Which of 9 crystals of four elements has a minimum direct gap of 0.28 eV, within 0.07 eV? To answer this, the minimum direct gap is calculated with TPSS in VASP 6.6.1 for one candidate after another. The calculations were performed on crystal structures previously relaxed with HSE06. Each candidate's mean atomic mass is already available and is shown in the table below.

| candidate | mean atomic mass (u) |
|---|---|
| ZnCdSi2As4 (I-4) | 66.71 |
| CdCu2SiTe4 (I-42m) | 97.25 |
| Ba2HfTiO6 (P4/mmm) | 59.70 |
| AlBPN (P3m1) | 20.69 |
| ZnHg2PbS4 (R3m) | 100.25 |
| ZrHf2TiO8 (C2/m) | 52.01 |
| ZnHg2PbTe4 (R3m) | 148.02 |
| ZnHg2PbSe4 (R3m) | 123.71 |
| BaSrPb2O6 (Imm2) | 73.53 |

In earlier results for crystals of four elements, the mean atomic mass and the minimum direct gap mostly move in opposite directions, so that a higher mean atomic mass tends to mean a smaller minimum direct gap. The candidates are picked with this in mind. The search begins with ZnHg2PbS4. Its minimum direct gap is 0.60 eV. Since the value is too high, the next choice is ZnHg2PbSe4, with a higher mean atomic mass of 123.71 u. The result is 0.26 eV. With this result, the search for a crystal near 0.28 eV is complete.